# Identification of a crystal with a target band gap among crystals of space group C2/c

The aim was to find which of 13 crystals of space group C2/c has a band gap of 1.25 eV to within 0.10 eV. Candidates were calculated one after another with VASP at the r2SCAN+D3(BJ) level.

The table below summarizes the mean atomic mass of the candidates, which was known prior to the search.

```
candidate	mean atomic mass (u)
VS4	36
CI4	104
HfTiS4	59
Sb2Te3	125
PbF4	57
RuS4	46
SiTe2	94
VTe4	112
HgH3CSO3	33
GeSe2	77
RuO4	33
SiF4	21
CBr4	66
```

Earlier results for crystals of space group C2/c show that those with a higher mean atomic mass mostly have a smaller band gap. This trend was used to guide the choice of candidates. The calculation for RuO4, chosen as the first candidate, yielded 2.58 eV. A crystal with a higher mean atomic mass was required, since the result was too high. For PbF4, with 57 u, the calculation yielded 2.08 eV. Fitting a straight line to the last two results pointed to a mean atomic mass of about 97 u. Next was SiTe2, with 94 u, the nearest available. Result: 0.54 eV. A straight line through the last two results put the target at a mean atomic mass of about 77 u. Of the candidates left, GeSe2 came nearest, at 77 u, and gave 1.33 eV. Agreement within the tolerance was thereby obtained, and the search among the crystals was ended after four runs.